The task: find one of 11 crystals of space group P4/mmm whose net spin moment per atom is 1.3 μB, within 0.1 μB. We calculate candidates one by one with PBEsol in VASP 6.6.1. All structures are first relaxed with PBE. Only then do we compute the values. The table below shows the density of states near the Fermi level for each candidate, taken from earlier calculations.

\begin{tabular}{lr}
\hline
candidate & DOS within 0.2 eV of the Fermi level (states/eV per atom) \\
\hline
SrFeO2 & 0.49 \\
CaFeO2 & 0.45 \\
BaHfFe2O6 & 0.59 \\
AlFeBi2O6 & 0.33 \\
Al2CoCu & 0.42 \\
Mn2GaCoN & 0.86 \\
Sr2NbFeO6 & 0.27 \\
LaFeSO2 & 0.57 \\
La2TiFeO6 & 0.32 \\
Fe2Ni2N & 0.91 \\
MgFeO2 & 0.44 \\
\hline
\end{tabular}

Earlier data on crystals of space group P4/mmm show a trend. Those with a higher density of states near the Fermi level mostly also have a larger net spin moment per atom. We let this trend guide the search.

1. Candidate one is CaFeO2. The calculation gives 0.8 μB.
2. The result lies below the target. The next candidate needs a higher density of states near the Fermi level. We take Mn2GaCoN (0.86 states/eV per atom) and get 0.5 μB.
3. The rule of thumb fails for Mn2GaCoN. Its value moves the wrong way. The density of states near the Fermi level explains only part of the trend. The search continues. We need a higher value, so we move to a higher density of states near the Fermi level. Fe2Ni2N has 0.91 states/eV per atom and gives 1.3 μB.

This is within the tolerance of the target, and the search stops after three runs.